The question addressed here is which of 9 crystals of three elements reaches a volume per atom of 37.6 Å³, allowing a deviation of 0.5 Å³. Candidates were calculated singly with PBEsol in CP2K 2026.2.

The known mean atomic masses of the candidates are as follows.

```
candidate         mean atomic mass (u)
LaSF (P4/nmm)                     63.3
HfGeO4 (P2_1/m)                   52.5
Ga5SbAs4 (R3m)                    77.0
AlIn3Bi4 (P-43m)                 150.9
KNaF2 (R-3m)                      25.0
NbSi2C3 (P3m1)                    30.9
WMoS6 (P4/mmm)                    59.0
Hf3WO8 (C222)                     70.6
NbNi2Ge (Pmmn)                    70.7
```

Earlier results for crystals of three elements show that those with a higher mean atomic mass mostly have a larger volume per atom. This tendency guides the choice of the next candidate. Starting with NbNi2Ge, the result is 13.3 Å³. The next candidate is AlIn3Bi4, selected for its higher mean atomic mass of 150.9 u, since the previous value was too low. Its result is 37.4 Å³. This crystal meets the target within the tolerance and is the one sought.